This section searches 10 films that contain oxygen for an electron affinity of 3.078 eV, with a tolerance of 0.100 eV. The electron affinity of each candidate is computed in turn with SIESTA at the WC level. All structures used here had previously been relaxed with PBE. Earlier calculations provide the band gap for all candidates, as listed below.

```
candidate         crystal structure                    film  band gap (eV)
AlInCdO4(11-20)                 R3m                   8.4 Å           1.06
Ge2N2O(010)                  Cmc2_1                   8.8 Å           1.52
Y2Si2O7(110)                      –  11 Å, O at the surface           4.33
Na2TaNbO6(11-20)                R-3                   5.5 Å           3.35
Bi4PClO4(010)                  C2/m                   7.8 Å           1.00
YAlO3(11-20)                   R-3c                   8.0 Å           3.90
LiNbO3(11-20)                   R3c                   7.8 Å           2.95
MgZnO2(11-20)                  P3m1                   4.9 Å           2.28
Sc2O3(10-11)                   R-3c                   4.4 Å           2.97
SiGeO4(100)                    Cmmm                   6.1 Å           2.95
```

For films that contain oxygen, earlier results indicate that the electron affinity is mostly smaller when the band gap is larger. This rule guided the next choice.

Sc2O3(10-11) is calculated first. Its electron affinity is 1.854 eV. The value is under the target. Next is MgZnO2(11-20), whose band gap is smaller, at 2.28 eV. The result is 3.108 eV. This crystal is therefore the one that was looked for.